### A crystal with a set electron affinity among films that contain indium

Which of 11 films that contain indium has an electron affinity of 4.056 eV, within 0.040 eV? The electron affinity is calculated for one candidate at a time, with RPBE+D3 in GPAW 26.7.0. Structures come from an earlier relaxation with PBEsol.

Table of band gaps, one per candidate, from earlier calculations:

| candidate | crystal structure | film | band gap (eV) |
|---|---|---|---|
| GaInSbN(11-20) | P3m1 | 7.7 Å | 0.22 |
| InP(110) | – | 8 Å, P at the surface | 1.40 |
| GaInAsN(11-20) | P3m1 | 7.5 Å | 0.66 |
| In3Tl2I5(001) | – | 12 Å, Tl at the surface | 1.58 |
| K2In3I5(001) | – | 12 Å, K at the surface | 2.13 |
| In3Au2I5(001) | – | 12 Å, Au at the surface | 1.17 |
| Al2In2PN3(010) | Cm | 3.5 Å | 2.24 |
| InI(001) | – | 12 Å, In at the surface | 1.54 |
| In2SbP(110) | – | 8 Å, Sb at the surface | 0.57 |
| GaIn2Sb3(11-20) | P3m1 | 9.0 Å | 0.80 |
| InAs(110) | zinc blende | 8.6 Å | 0.94 |

Known trend for films that contain indium: as band gap rises, electron affinity mostly falls. The choice of candidates follows this.

InP(110) is calculated first. It gives 3.764 eV. Too low. So the next pick has a smaller band gap. In3Au2I5(001), with 1.17 eV, gives 3.958 eV. Linear estimate: band gap about 1.05 eV. Closest left: InAs(110), at 0.94 eV. Value: 3.883 eV. The rule of thumb fails for InAs(110). Other factors besides the band gap matter. The search continues. With the result below the target, GaIn2Sb3(11-20) is calculated next, as its band gap of 0.80 eV is smaller. This yields 3.523 eV. Unexpected: GaIn2Sb3(11-20) ends up further from the target. The band gap is not the whole story. The search continues. Because the last result is too low, we move to GaInSbN(11-20), whose band gap of 0.22 eV is smaller. The calculation yields 4.069 eV. This crystal fits. The search is complete after five runs.